Which of these 12 crystals that contain sodium reaches an electronic permittivity of 3.360 within 0.100? Running them in turn with PBE in VASP. Each candidate already has a calculated band gap. The values are below.

```
candidate      structure  band gap (eV)
NaLaSO            P4/nmm           3.14
Na3IO              Pm-3m           1.98
Na2SO4              Fddd           4.95
Na2TaNbO6          Fm-3m           1.92
KNaTa2O6          P4/mmm           2.19
NaBiF4              R-3m           4.47
NaMgVO4             Cmcm           3.51
NaTi2BiO6           P4mm           2.42
Na2NiF6            Fm-3m           1.52
Na2AlInSi4O12         C2           4.21
KNaCl2             P-3m1           4.91
BaNa2MgP2O8          P-3           5.05
```

We pick using a trend seen before in crystals that contain sodium. Those with a larger band gap mostly have a lower electronic permittivity. The trend is not assumed beyond crystals that contain sodium.

Run 1 is KNaCl2. Its electronic permittivity comes out at 2.396.

This is below the target, so a crystal with a smaller band gap is next: Na2AlInSi4O12, with 4.21 eV. It gives 2.955.

Linear estimate: band gap near 3.70 eV. Nearest remaining candidate is NaMgVO4, at 3.51 eV. Got 3.368.

This is the crystal we were looking for. The search ends.